PET-OMat-S calculations in UPET, one candidate at a time, are used to find which of 10 crystals that contain tellurium reaches a transverse speed of sound of 1.617 km/s within 0.040 km/s.

Previously calculated mean nearest-neighbour distances of the candidates are given below.

| candidate | mean nearest-neighbour distance (Å) |
|---|---|
| Cd6Te3SeS2 (Cm) | 2.67 |
| MgZnCd4Te6 (Cm) | 2.78 |
| Al2CuAgTe4 (I-4) | 2.65 |
| Cd6HgTe7 (R3m) | 2.87 |
| Mg3TeSeS (Imm2) | 2.59 |
| Nb3Te5Se (Cm) | 2.73 |
| LiNbTeO6 (R3) | 1.95 |
| Li2AlPTe (P4/mmm) | 2.54 |
| Cd5TeSe3S (Pm) | 2.67 |
| Hf4TeSe2S5 (Cm) | 2.60 |

The choice is guided by earlier results for crystals that contain tellurium: those with a larger mean nearest-neighbour distance mostly have a lower transverse speed of sound. Cd5TeSe3S is tried first, with a transverse speed of sound of 1.708 km/s. To lower the result, the next candidate has a larger mean nearest-neighbour distance: Nb3Te5Se at 2.73 Å, yielding 2.388 km/s. Nb3Te5Se departs from the expected trend, moving away from the target. Factors beyond the mean nearest-neighbour distance matter, and the search continues. Since the value lies above the target, we turn to Cd6HgTe7, whose mean nearest-neighbour distance is larger at 2.87 Å. It gives 1.488 km/s. Joining the last two results by a straight line gives a mean nearest-neighbour distance of about 2.85 Å for the target. MgZnCd4Te6, with 2.78 Å, is nearest and gives 1.638 km/s. The search stops here: this is the crystal sought.